Calculations with SOGGA in VASP are used to find the share of Se replaced by S at which the density of Cu2HgSnSe4 (I-42m) equals 6.46 g/cm³ to within 0.04 g/cm³. Only the settings 0, 25, 50, 75 and 100 % were available for the runs.

A first run is made at 75 % and gives 6.04 g/cm³. Since the value is too low and one run alone cannot show the direction, a second run follows at 100 %, giving 5.79 g/cm³. A straight line through the last two runs reaches the target at about 33 %. The nearest available setting is 25 %, and it gives 6.45 g/cm³. With this value inside the tolerance, the search is complete after three runs.

All of the runs described so far are summarised below, in the sequence in which they were performed.

```
share replaced (%),density (g/cm³)
75,6.04
100,5.79
25,6.45
```